To find which of 9 films with (001) faces has an electron affinity of 3.08 eV within 0.10 eV, calculations with HSE06@PBE in GPAW 26.7.0 were carried out candidate by candidate. Before the present calculations, all structures had been relaxed using r2SCAN.

Earlier calculations have provided the band gap for each candidate. These values are given below.

\begin{tabular}{lrrr}
\hline
candidate & crystal structure & film & band gap (eV) \\
\hline
SnS2(001) & Fd-3m & 10.5 Å & 1.82 \\
PtSnSe(001) & P2\_13 & 12.7 Å & 0.88 \\
SiGe2(001) & C2/c & 12.9 Å, H-capped & 1.47 \\
SiGeO4(001) & P2/c & 4.7 Å & 5.87 \\
HfO2(001) & P4\_2/mnm & 8.0 Å & 4.78 \\
InCl(001) & Cmcm & 11.3 Å & 2.35 \\
NaH(001) & rock salt & 16.8 Å & 4.11 \\
CsI3(001) & Pnma & 15.7 Å & 2.77 \\
ZnSb(001) & Pbca & 4.0 Å & 1.28 \\
\hline
\end{tabular}

Among films with (001) faces, a larger band gap has been found in earlier results to go mostly with a smaller electron affinity, and the choice of candidates was guided accordingly. The first candidate is NaH(001), whose electron affinity was calculated as 0.82 eV. This result is too low, so a candidate with a smaller band gap was taken next: PtSnSe(001), with a band gap of 0.88 eV. It gave 4.61 eV. Drawing a straight line through the last two results gives a band gap of about 2.18 eV. Calculation of InCl(001), the nearest remaining candidate at 2.35 eV, yielded 3.10 eV. At 3.10 eV, the result for InCl(001) meets the target, and the search was concluded after three runs.